This page records a search among 11 crystals of space group P-6m2 for an elastic constant C33 of 113.55 GPa, with a tolerance of 20.00 GPa. Each candidate is calculated in turn with MACE-MPA-0 in MACE.

The table below lists the volume per atom for each candidate, taken from earlier calculations.

| candidate | volume per atom (Å³) |
|---|---|
| AlCo2Cu | 11.74 |
| Pt8SiGe3 | 15.85 |
| VPd4Ge | 15.15 |
| In3Pd8Sn | 17.29 |
| ZrTa6SiC4 | 13.53 |
| Y2GaInO6 | 13.73 |
| TiMo3N4 | 9.93 |
| CoCu6Pt | 12.46 |
| Ti12In2TlSn | 18.14 |
| Nb2WCN2 | 10.74 |
| Cu3Ag3Sn2 | 17.08 |

The choice is guided by earlier results for crystals of space group P-6m2, in which candidates with a larger volume per atom mostly have a lower elastic constant C33.

The first candidate is VPd4Ge, and its elastic constant C33 comes out as 236.56 GPa. This is above the target, so we move to a crystal with a larger volume per atom, namely Cu3Ag3Sn2 (17.08 Å³), which gives 126.98 GPa. This is the crystal we were looking for, so the search ends here.